Selecting among films with (11-20) faces a crystal with a chosen net spin moment per atom

Here we search 13 films with (11-20) faces for one with a net spin moment per atom of 0.736 μB, accepting a deviation of 0.070 μB. The calculations, made one candidate at a time, use PBE in VASP. The table below lists the mean nearest-neighbour distance of each candidate, as known from earlier calculations.

```
candidate       crystal structure   film  mean nearest-neighbour distance (Å)
Mn2TeS(11-20)                 R3m  6.3 Å                                2.441
CoIr(11-20)                  R-3m  6.7 Å                                2.507
CrSb(11-20)             NiAs type  6.0 Å                                2.694
FeCo(11-20)                  R-3m  7.6 Å                                2.423
Co2Ir(11-20)            CdI2 type  5.3 Å                                2.390
MnSb(11-20)             NiAs type  4.1 Å                                2.647
NiCu(11-20)                  R-3m  6.3 Å                                2.432
FeNi2Pt(11-20)              P-6m2  3.9 Å                                2.415
MgNiO2(11-20)                R-3m  6.0 Å                                2.010
MnFeTe2(11-20)              P-3m1  4.1 Å                                2.672
CrAuS2(11-20)                R-3m  5.3 Å                                2.309
Co2Pd(11-20)            CdI2 type  5.3 Å                                2.415
MnFeSe2(11-20)              P-3m1  3.8 Å                                2.514
```

Within films with (11-20) faces, earlier results show that the net spin moment per atom is mostly larger when the mean nearest-neighbour distance is larger. This observation guides the choice that follows. We begin with Mn2TeS(11-20). Its net spin moment per atom comes out as 2.333 μB. We are above the target, so we look for a smaller mean nearest-neighbour distance. The choice falls on MgNiO2(11-20), with 2.010 Å, which gives 0.473 μB. We are below the target, so we look for a larger mean nearest-neighbour distance. The choice falls on CrAuS2(11-20), with 2.309 Å, which gives 0.750 μB. This crystal meets the target within the tolerance, which concludes the search.